## The band gap of crystals that contain hafnium and the choice of a candidate

One at a time, candidates from 13 crystals that contain hafnium are calculated with rev-vdW-DF2 in CP2K until one shows a band gap of 0.711 eV, within 0.030 eV. Before these calculations, the structures were relaxed with PBE+D3(BJ). The following table gives the known mean atomic mass of every candidate.

```
candidate,mean atomic mass (u)
Hf2SeS3 (Cm),88.7
ZrHfSeS3 (Pm),74.1
Hf2PS2Cl (Pm),81.3
HfReSeS3 (P3m1),90.0
HfSeS (P3m1),96.5
Hf3Te4 (R-3m),149.4
Zr2HfS6 (C2/m),61.5
ZrHf2TiS8 (P2/m),62.7
Hf4Te3SeS4 (Cm),108.7
ZrHf2Se5S (P3m1),97.2
Zr3Hf4TiS16 (P-3m1),64.5
ZrHfS4 (C2/m),66.3
HfMoSe4 (P-3m1),98.4
```

The choice of candidates rests on earlier results for crystals that contain hafnium: in these, a higher mean atomic mass usually comes with a smaller band gap.

ZrHfSeS3 is taken first, with a result of 0.557 eV.

To raise the value, a crystal with a lower mean atomic mass is needed. Zr2HfS6, with 61.5 u, gives 0.697 eV.

It is thus the crystal that was looked for.